Target: a band gap of 7.07 eV (within 0.20 eV) among 9 crystals that contain scandium. Candidates are calculated one at a time with GLLB-SC using GPAW. All crystal structures are those relaxed with PBE before the present runs. The mean atomic mass is already known for each candidate:

| candidate | structure | mean atomic mass (u) |
|---|---|---|
| ScGaIn2N4 | P3m1 | 50.04 |
| Sc2AlInN4 | P-4m2 | 35.97 |
| ScF3 | Fm-3m | 25.49 |
| NaScF4 | R-3m | 23.99 |
| Sc2Si2O7 | C2/m | 23.46 |
| ScAlO3 | R32 | 23.99 |
| ScBN2 | P3m1 | 20.95 |
| ScInCu2O4 | P-3m1 | 43.86 |
| YScGa4N6 | Cm | 41.40 |

Earlier results for crystals that contain scandium show that those with a higher mean atomic mass mostly have a smaller band gap. This trend guides the choice of candidates, and it applies only to crystals that contain scandium. The first candidate is YScGa4N6, with a band gap of 4.19 eV. This is too low, so a crystal with a lower mean atomic mass is next: Sc2AlInN4, with 35.97 u. It gives 3.20 eV. Contrary to the rule of thumb, Sc2AlInN4 moves the result away from the target, which shows that the mean atomic mass is not the only factor. The search continues. The next candidate, Sc2Si2O7, has a lower mean atomic mass of 23.46 u and gives 7.87 eV. Drawing a straight line through the last two results gives a mean atomic mass near 25.60 u. ScF3, with 25.49 u, is the closest left and gives 7.07 eV. The value lies within the tolerance, so this crystal is the answer to the search.